Of 9 crystals of space group P4/mmm, which reaches an elastic constant C11 of 638.46 GPa, within 10.00 GPa? Calculations with PBEsol in VASP answer this, one candidate at a time.

Values of the volume per atom, taken from earlier calculations, are listed for all candidates.

| candidate | volume per atom (Å³) |
|---|---|
| LuAlIn2 | 21.4 |
| Ti2CuW | 14.8 |
| NiAg | 13.4 |
| NbPtRu2 | 14.5 |
| Al4Co2NiPt | 12.1 |
| Rb2Hf2O5 | 16.1 |
| NaLaZr2O6 | 13.8 |
| LiAgSe | 23.0 |
| TaWC2 | 10.6 |

Among crystals of space group P4/mmm, those with a larger volume per atom have mostly had a lower elastic constant C11 in earlier results, and the search uses this.

1. First candidate: NiAg. Its elastic constant C11 comes out as 240.54 GPa.
2. The value falls short of the target, so the next candidate has a smaller volume per atom. TaWC2, at 10.6 Å³, gives 642.28 GPa.

This meets the target within the tolerance, so the search ends here with this crystal.